I looked among 14 films with (010) faces for an ionisation energy of 6.20 eV, within 0.09 eV. The ionisation energy was calculated for one candidate after another, with HSE06@PBE in GPAW. The structures used here were relaxed beforehand with PBE. I start from the band gaps obtained in earlier calculations, which the table below gives for each candidate.

| candidate | crystal structure | film | band gap (eV) |
|---|---|---|---|
| AlInO3(010) | Cc | 9.2 Å | 3.7 |
| YInB2N4(010) | Cm | 4.3 Å | 1.7 |
| ZnCdHgTe3(010) | Cm | 9.2 Å | 1.8 |
| Al5GaAs4P2(010) | Cm | 18.0 Å | 1.7 |
| Al2SbP(010) | Cm | 8.3 Å | 1.6 |
| Ga3AlAs4(010) | Cm | 8.1 Å | 2.0 |
| AlBN2(010) | Cm | 5.4 Å | 3.3 |
| TlAgTe(010) | Pnma | 4.9 Å | 1.1 |
| MgZnO2(010) | C2/m | 7.6 Å | 2.4 |
| AlGaInAs3(010) | Cm | 4.2 Å | 2.5 |
| Al4SbAsP2(010) | Cm | 8.1 Å | 1.8 |
| GaAlP2(010) | Pmc2_1 | 6.7 Å | 2.4 |
| ZnGeN2(010) | Pna2_1 | 9.7 Å | 2.8 |
| TlAgSe(010) | Pnma | 4.7 Å | 1.8 |

For films with (010) faces, earlier results indicate that a larger band gap mostly goes with a higher ionisation energy, and I chose the candidates with this in mind. The first candidate is AlInO3(010), and its ionisation energy comes out as 7.93 eV. That is too high, so I turned next to a crystal with a smaller band gap: MgZnO2(010), whose band gap is 2.4 eV. It gives 6.23 eV. This crystal meets the target of 6.20 eV, and I ended the search here.